Control of the formation energy of Nb2AsP (Cm) by the share of Nb replaced by Ta

We ask at which share of Nb replaced by Ta the formation energy of Nb2AsP (Cm) reaches −0.811 eV/atom within 0.007 eV/atom, and answer this with r2SCAN calculations in VASP 6.6.1. We compute this quantity only at 0, 25, 50, 75 and 100 %.

The search begins at 50 %, which yields −0.877 eV/atom. This lies below the target, and one point cannot show how the value changes, so a second run follows at 0 %. It gives −0.942 eV/atom. We reverse direction and run at 75 %, because the last step led away from the target, and obtain −0.843 eV/atom. From a linear estimate, the target lies at about 99 %. The nearest setting we can use is 100 %, and it yields −0.810 eV/atom. With this value inside the tolerance around the target of −0.811 eV/atom, the search concludes.

The complete set of runs, in the order we ran them, is as follows.

\begin{tabular}{lr}
\hline
share replaced (\%) & formation energy (eV/atom) \\
\hline
50 & -0.877 \\
0 & -0.942 \\
75 & -0.843 \\
100 & -0.810 \\
\hline
\end{tabular}